Search for the biaxial strain in the (0001) plane at which WMoSeS3 (P3m1) reaches a given band gap

Task: find the biaxial strain in the (0001) plane at which the band gap of WMoSeS3 (P3m1) reaches 0.876 eV, within 0.020 eV. Each run calculates the band gap with LAK in VASP 6.6.1. Crystal structures come from a prior relaxation with r2SCAN+D3(BJ). Runs are possible only at -1.2, 0, +1.2 and +2.4 %.

A first run at 0 % yields 1.042 eV.

The result lies above the target, and a single run gives no direction. The run at −1.2 % gives 1.090 eV.

Wrong direction. Switching to the other side, the run at +2.4 % gives 0.639 eV.

The target is bracketed by 0 % and +2.4 %. A run at +1.2 %, in between, gives 0.874 eV.

This meets the target 0.876 eV within the tolerance. The search ends here, after four runs.